## How the strain along [100] under uniaxial stress controls the density of TaNbCN (Pm)

The task is to find the strain along [100] under uniaxial stress that brings the density of TaNbCN (Pm) to 9.19 g/cm³, within 0.01 g/cm³. Each run is a calculation with r2SCAN in VASP 6.6.1. The choice of setting is limited. A run can be made at -3, -1.5, 0, +1.5 and +3 % only.

The search starts at 0 %, which gives 9.15 g/cm³.

So far the result is too low. It is known that stretching a crystal usually lowers its density. The search therefore moves to -3 %. The value there is 9.24 g/cm³.

The last two runs define a straight line. It meets the target at roughly -1.3 %. The closest setting available is -1.5 %, with a result of 9.19 g/cm³.

This lies within the tolerance of the target, so the search ends.